Problem: find the biaxial strain in the (001) plane for which the mean nearest-neighbour distance of TiTaO4 (I-4m2) equals 1.996 Å within a tolerance of 0.001 Å. Calculations use MACE-MPA-0 in MACE 0.3.16. Consider only -0.8, 0, +0.8 and +1.6 %, since runs at any other setting are not possible here.

We begin at 0 % and obtain 2.008 Å. The current result is too high. It is known that stretching a crystal usually moves its atoms apart. The search therefore moves to -0.8 %, which gives 1.996 Å. Since this agrees with the target 1.996 Å within the tolerance, the search stops here.